# Setting the thickness of a film with (110) faces for a target work function in TiVCN (P4/mmm)

At which thickness of a film with (110) faces does the work function of TiVCN (P4/mmm) reach 3.641 eV, to within 0.020 eV? Calculations with PBEsol in SIESTA 5.4.2 answer the question. The available runs cover 4.1, 6.2, 8.3 and 10.4 Å and nothing in between.

Starting from 8.3 Å, the calculation gives 3.568 eV.

The value is below the target. One point gives no direction, so we try 10.4 Å next and get 3.644 eV.

With the target reached within the tolerance, no further runs are needed. In total the search took two runs.